We want to find, among 12 films with (100) faces that contain oxygen, one whose electron affinity is 3.40 eV to within 0.10 eV. Each candidate is calculated in turn with PBE0@PBE in GPAW 26.7.0. Structure relaxation was done separately with r2SCAN before the calculations shown here. We start from the band gap of each candidate, which earlier calculations provide, as shown in the following table.

| candidate | crystal structure | film | band gap (eV) |
|---|---|---|---|
| BaZrO3(100) | I4/mcm | 11.9 Å | 6.1 |
| SiGeO4(100) | Cmmm | 6.1 Å | 6.1 |
| Cd2Sn3O8(100) | C2/m | 10.6 Å | 4.0 |
| HfNbNO3(100) | P2_1 | 14.9 Å | 4.8 |
| Sr2HfSnO6(100) | I4/m | 8.5 Å | 5.0 |
| SnSiO4(100) | P-42_1m | 4.5 Å | 5.3 |
| K2HBrO(100) | P2_1/m | 19.0 Å | 5.7 |
| InHO2(100) | Pmn2_1 | 6.7 Å | 4.1 |
| CaSO4(100) | Cmcm | 3.5 Å | 7.6 |
| HfO2(100) | C2/m | 18.9 Å | 5.9 |
| SiO2(100) | P4_12_12 | 7.6 Å | 8.3 |
| GeO2(100) | rutile | 4.4 Å | 5.2 |

The choice is guided by a pattern seen in earlier results for films with (100) faces that contain oxygen: a larger band gap mostly comes with a smaller electron affinity.

The first candidate is BaZrO3(100), and its electron affinity comes out as 1.38 eV.

Below target. A candidate with a smaller band gap is taken: HfNbNO3(100), band gap = 4.8 eV, giving 3.43 eV.

This crystal therefore fulfils the search, which ends after two runs.